This section describes how I searched for the share of Se replaced by Te at which the band gap of LiAlSe2 (I-42d) equals 3.0 eV within 0.1 eV, with calculations at the PBEsol level in the unnamed code. Only 0, 25, 75 and 100 % can be used as settings.

The first run, at 100 %, gives 2.2 eV. The value from the first run, taken at an end of the range, was too low. The settings left to try all lie on the same side of it. Of these, 25 % is next, with a result of 2.5 eV.

That moved the result toward the target without reaching it, so the next run was further along, at 0 %. It yields 2.9 eV. That is close enough to the target of 3.0 eV, and no further runs were needed.

I summarize every run from this section in the following table, in the order in which it was made.

| share replaced (%) | band gap (eV) |
|---|---|
| 100 | 2.2 |
| 25 | 2.5 |
| 0 | 2.9 |